We ask at which pressure the lattice parameter c of TaNiSi2 (I4/mmm) reaches 7.9783 Å, within 0.0050 Å. We answer this with PBEsol calculations in CP2K. Calculations are available only at 0, 2.5, 5 and 7.5 GPa.

The first run, at 0 GPa, gives 8.0660 Å. The current result is too high. It is known that pressure usually shortens the lattice parameters. This points to 5 GPa, which yields 8.0038 Å. A linear estimate places the target near 7.0 GPa. The closest available setting is 7.5 GPa. The run gives 7.9750 Å. This agrees with the target within the tolerance, and the search ends.